# A crystal with the wanted change in volume per atom among point defects in crystals that contain arsenic

Using VASP 6.6.1 with r2SCAN, candidates among 9 point defects in crystals that contain arsenic are calculated one by one until one has a change in volume per atom of 5.29 %, within 0.20 %.

Each candidate already has a calculated distance to the site's neighbours. These are:

```
candidate    crystal structure                      defect  mean distance to neighbours (Å)
Ga2AsP                      Cm                    5.56% Sn                             2.56
GaIn2Sb2As                Imm2                      25% Cd                             2.76
CdGeAs2                   Aem2                      25% Sb                             2.67
YAlAsP                    Pmm2                      10% Si                             2.35
Ga3In2Sb4As                 Cm                    16.7% Ge                             2.64
In4SbAs2N                 Pmm2                     12.5% C                             2.20
AlIn2Sb2As                P3m1  Cd-doped, cell of 24 atoms                             2.75
Ga3AgAs2Se2              P-4m2  Hg-doped, cell of 32 atoms                             2.71
Ga3SbAs2                  P3m1                    16.7% Sn                             2.82
```

Choice of candidate uses a trend from earlier results: among point defects in crystals that contain arsenic, those with a larger distance to the site's neighbours mostly have a larger change in volume per atom.

Beginning with Cd-doped AlIn2Sb2As gives 0.71 %. The result lies below the target. The next candidate therefore has a larger distance to the site's neighbours: Ga3SbAs2 with 16.7% Sn, at 2.82 Å, which gives 5.41 %. Close enough to 5.29 %, so this crystal is the answer. Stopped after two runs.